### Finding the share of S replaced by Se that sets the maximum atomic spin moment of MnPtS4 (single layer)

At what share of S replaced by Se does the maximum atomic spin moment of MnPtS4 (single layer) reach 2.973 μB, to within 0.005 μB? We answer this with calculations using PBE in VASP. Only the settings 0, 25, 50, 75 and 100 % can be computed. Intermediate values are not available.

The first run, at 25 %, gives 2.984 μB. Since the result is too high and its trend is not yet known, a second calculation is carried out at 75 %, giving 3.023 μB. Drawing a straight line through the two most recent results, we expect the target near 11 %. We therefore run at 0 %, the closest setting to hand, and obtain 2.970 μB. This is within the tolerance, so the search stops here.

The table that follows lists each run in turn, in the order in which it was made.

```
share replaced (%)  max. spin moment of an atom (μB)
25                                             2.984
75                                             3.023
0                                              2.970
```